The aim is to find the biaxial strain in the (0001) plane that brings the band gap of BaSr2Ti3O9 (P-3m1) to 1.715 eV, to within 0.004 eV. Calculations use PBEsol in VASP. Runs can only be done at -0.5, 0, +0.5 and +1 %.

At 0 %, the first result is 1.797 eV. That is too high, and one run does not show which way to go, so a second run follows at +1 %. It gives 1.716 eV. The target of 1.715 eV is thus met within the tolerance after two runs.